### Screening crystals that contain sulfur for a chosen minimum direct gap

I looked for a crystal among 9 crystals that contain sulfur whose minimum direct gap is 2.501 eV to within 0.070 eV, computing one at a time with PBE+rVV10L in VASP 6.6.1. The structures were relaxed with PBE beforehand. The mean atomic mass is already known for each candidate:

| candidate | mean atomic mass (u) |
|---|---|
| NaLuSeS (I4_1md) | 77 |
| HfSnS4 (Imma) | 71 |
| ZrZnCu2S4 (I-4) | 51 |
| Cd6SeS5 (P3m1) | 76 |
| Zn2CdS3 (I-4m2) | 57 |
| Mg6SeS5 (P3m1) | 32 |
| ZnAl2S4 (spinel) | 35 |
| Zn6SeS5 (P3m1) | 53 |
| Cd2SeS (P-4m2) | 84 |

The choice uses a trend from earlier results for crystals that contain sulfur: where the mean atomic mass is higher, the minimum direct gap is mostly smaller.

First up: Mg6SeS5, giving 2.620 eV.

Above the target. A higher mean atomic mass is tried with ZnAl2S4 (35 u), which gives 2.456 eV.

It matches 2.501 eV, which ends the search after two runs.